Which of 12 crystals that contain gold has a density of 15.91 g/cm³, within 0.30 g/cm³? Candidates are calculated one at a time with EAM in LAMMPS 22 Jul 2025.

The candidates and their known mean atomic masses are listed below.

\begin{tabular}{lrr}
\hline
candidate & structure & mean atomic mass (u) \\
\hline
Ag7Au & Pmm2 & 119.01 \\
FeAu3 & Cu3Au type & 161.69 \\
AgAu2Pt & P-6m2 & 174.22 \\
AgAu2 & CdI2 type & 167.27 \\
TiAu & Pmma & 122.42 \\
AuPd & P2/m & 151.69 \\
AgAu7 & Pmmm & 185.83 \\
Zr4CoAu & I422 & 103.47 \\
AuPd3 & R-3m & 129.06 \\
Au3Pd & C2/m & 174.33 \\
CuAu2Pt3 & C2/m & 173.79 \\
FeAu3 & C2/m & 161.69 \\
\hline
\end{tabular}

Earlier results for crystals that contain gold show that those with a higher mean atomic mass mostly have a higher density. This guides the choice among the candidates.

For AuPd3, the first candidate, the density is 14.01 g/cm³.

This result is too low, so the next candidate should have a higher mean atomic mass. It is AuPd, with a mean atomic mass of 151.69 u, and gives 15.90 g/cm³.

This crystal is the one that was sought. Its value matches the target of 15.91 g/cm³ within the tolerance.